The task is to find the biaxial strain in the (11-20) plane that brings the mean nearest-neighbour distance of Cs2ScCuCl6 (P-3m1) to 2.6943 Å within 0.0006 Å. I use PBEsol in GPAW for each run. Only the following settings can be computed: -1.5, -1, -0.5 and 0 %.

Starting at 0 %, I get 2.7070 Å. −1 % is the next setting I try, because the value is too high and stretching a crystal usually moves its atoms apart. It yields 2.6984 Å.

A straight line through the last two runs reaches the target at about −1.48 %. The nearest available setting is −1.5 %, which gives 2.6944 Å. That is close enough to the target of 2.6943 Å, and I stop.